For CdS (zinc blende), the isotropic strain is sought at which the width of the top valence band comes to 2.24 eV (within 0.03 eV). Calculations with LDA in the unnamed code were used for this. Apart from -2.5, 0, +1.5 and +2.5 %, no settings are accessible to the runs.

The initial run was done at 0 % and yields 2.38 eV. As the result is too high and the direction is not yet clear from one point, -2.5 % was tried as well. This gives 2.68 eV. The linear estimate based on the last two points is about +1.2 %. Since +1.5 % is the nearest setting that can be used, it was run next and yields 2.22 eV. The target of 2.24 eV is thus met within tolerance, and the search stops here.